The aim was to find the biaxial strain in the (010) plane at which the minimum direct gap of WMo3Te8 (Imm2) reached 0.857 eV, within 0.006 eV. Calculations with rev-vdW-DF2 in CP2K were used. Runs were possible only at -0.75, 0, +0.75 and +1.5 %.

A first calculation at −0.75 % returned 0.928 eV. Since the opening run sat at the edge of the available settings and came out too high, only one direction was left to search. 0 % followed and returned 0.905 eV. A straight line through the two latest runs gave about +1.57 % for the target, so the next run was at +1.5 %, the closest available. It gave 0.807 eV. A linear estimate from the last two runs put the target near +0.73 %. The run at +0.75 %, the closest setting available, gave 0.855 eV. This was within the tolerance, and the search for 0.857 eV ended after four runs.